### Exercise: finding a target Debye temperature among crystals of space group Fm-3m

We search 10 crystals of space group Fm-3m for a Debye temperature of 604 K, with a tolerance of 20 K, calculating one candidate at a time with PBEsol in VASP.

Earlier calculations have already provided the volume per atom for all the candidates, which are listed here.

```
candidate,volume per atom (Å³)
BaTi2PbO6,12.4
Ba2TiMoO6,12.7
Ca2TiMnO6,10.8
Ba2TiMnO6,12.0
Rb2PtCl6,26.8
Ba2MnTeO6,13.6
Ba2MgTeO6,13.3
Sr2TiMnO6,11.3
Y6ZnGaC2,22.3
Cs2MoCl6,29.3
```

Among crystals of space group Fm-3m, a larger volume per atom has mostly gone with a lower Debye temperature in earlier results. This helps us decide which candidate to try.

Our first candidate, BaTi2PbO6, gives 553 K. This is too low, so the next candidate should have a smaller volume per atom: Ca2TiMnO6, with 10.8 Å³. It gives 763 K. A linear estimate from the last two results suggests a volume per atom of about 12.0 Å³. Among those left, Ba2TiMnO6 is nearest, with 12.0 Å³. Its result is 608 K. The target of 604 K is met within the tolerance, so this is the crystal we wanted.